## The density of crystals that contain hydrogen and the choice of a crystal

Which of 16 crystals that contain hydrogen reaches a density of 4.0 g/cm³, within 0.4 g/cm³, is settled by calculation. With PBE in VASP 6.6.1, the candidates are treated one at a time. For every candidate the mean atomic mass is already known, and the table below lists it.

```
candidate	structure	mean atomic mass (u)
NaH3	R-3m	6.50
Na3H8	Fm-3m	7.00
MgH2	Pm	8.77
PrRh3H	P4mm	90.13
NaH3	P1	6.50
Sc3H	Cmmm	33.97
Hf4Si4HO16	C2	43.33
Tl2Sn2H5	P6/mmm	72.36
CuH5	F-43m	11.43
In3H2	P-3m1	69.30
Rh8H	Fm-3m	91.59
LiScBH4	F-43m	9.53
TmOsH	Cmmm	120.06
Hf2H3	Pmmm	72.00
Ga3H	P6_3/mmc	52.54
CsInH4	P4/mmm	41.96
```

Among crystals that contain hydrogen, a higher mean atomic mass has mostly gone together with a higher density in earlier results, and the search makes use of this.

For Hf4Si4HO16, the first candidate, the calculation gives a density of 6.8 g/cm³. The result lies above the target. We therefore turn to a crystal with a lower mean atomic mass, namely CuH5 (11.43 u), and obtain 4.0 g/cm³. With this, the crystal that matches the target of 4.0 g/cm³ has been found.